For FeNiP2Br2 (Pm), the mean nearest-neighbour distance should reach 2.2299 Å, give or take 0.0020 Å. The setting varied is the pressure, and each run uses PBEsol in VASP. Runs are available only at the following settings: 0, 3, 6 and 9 GPa.

The first calculation is done at 0 GPa and comes out at 2.2535 Å. The value so far is too high. Since pressure usually brings the atoms closer together, the next setting to try is 3 GPa, and it gives 2.2428 Å.

From a straight line through the two latest results, the target should be reached at roughly 6.6 GPa. At 6 GPa, the nearest setting available, the result is 2.2310 Å. This result is close enough to the target of 2.2299 Å, and the search stops after three runs.